We want the biaxial strain in the (0001) plane at which the density of Al2In (CdI2 type) comes to 4.955 g/cm³, give or take 0.006 g/cm³. Calculations with PET-MAD-S 1.6 in UPET should tell us. For this study, runs are limited to -3, -2, -1 and 0 %, with nothing in between.

Starting point: 0 %, which gives 4.875 g/cm³.

So far the result is too low. We know that stretching a crystal usually lowers its density, so that points to -2 % as the next setting. It gives 4.954 g/cm³.

The search ends here after two runs: -2 % gives 4.954 g/cm³, within tolerance of the target of 4.955 g/cm³.